### Identifying crystals that contain zirconium with a target effective hole mass

From a pool of 9 crystals that contain zirconium, one candidate at a time is calculated with LDA in SIESTA 5.4.2, with the goal of finding an effective hole mass of 0.724 mₑ to within 0.009 mₑ. The crystal structures had previously been relaxed with r2SCAN+D3(BJ).

The candidates are listed below together with their minimum direct gap, as obtained in earlier calculations.

```
candidate   structure  minimum direct gap (eV)
ZrHf4Se10        C2/m                     0.45
ZrHf2Se4S2         Cm                     0.70
ZrS2        CdI2 type                     1.35
ZrHf2Se5S          Cm                     0.63
ZrHf4S10         C2/m                     0.84
ZrHfTiS6           R3                     0.89
Zr2Hf3SeS9         Cm                     0.81
Zr2PtSnS8        C2/m                     0.83
ZrPtSe2S2          Pm                     0.60
```

Among crystals that contain zirconium, previous calculations show that a larger minimum direct gap generally accompanies a larger effective hole mass. The selection is informed by this correlation.

We begin with Zr2PtSnS8, for which the effective hole mass is 0.635 mₑ. The result is below the target, so ZrHfTiS6, with a larger minimum direct gap of 0.89 eV, is calculated next and gives 0.626 mₑ. With ZrHfTiS6, the result diverges from the target despite the rule of thumb, suggesting that factors other than the minimum direct gap also play a role. The search goes on. With the value too low, a larger minimum direct gap is sought, and ZrS2 (1.35 eV) is selected. It returns 0.723 mₑ. The result agrees with 0.724 mₑ within the tolerance, so this crystal is the one sought.